# Adjusting biaxial strain in the (0001) plane to reach a target volume per atom for TaNbC2 (P-6m2)

Question: at which biaxial strain in the (0001) plane does the volume per atom of TaNbC2 (P-6m2) reach 13.68 Å³, within 0.03 Å³? Answered with revPBE calculations in Quantum ESPRESSO. Calculations can be done at -0.8, 0, +0.8 and +1.6 % only.

The first run, at -0.8 %, gives 13.13 Å³. Current value: too low. It is known that stretching a crystal usually gives it more volume. This points to 0 % as the next setting, and it gives 13.30 Å³. From a linear estimate, the target lies at about +1.79 %. Running the nearest setting, +1.6 %: 13.66 Å³. This meets the target within the tolerance, and no further runs are needed.